I want the strain along [0001] under uniaxial stress at which the birefringence of GaAl3N4 (P3m1) reaches 0.0381, within 0.0009. I calculate it with PBEsol in VASP 6.6.1. The available settings are -1.6, -0.8, 0, +0.8 and +1.6 %, and nothing in between.

I start at -0.8 %. It gives 0.0409. The value is too high, and one run gives no direction. Second run at -1.6 %: 0.0377.

This is close enough to 0.0381. The search ends after two runs. Interpolating between runs, I expect exactly 0.0381 at about -1.500 %.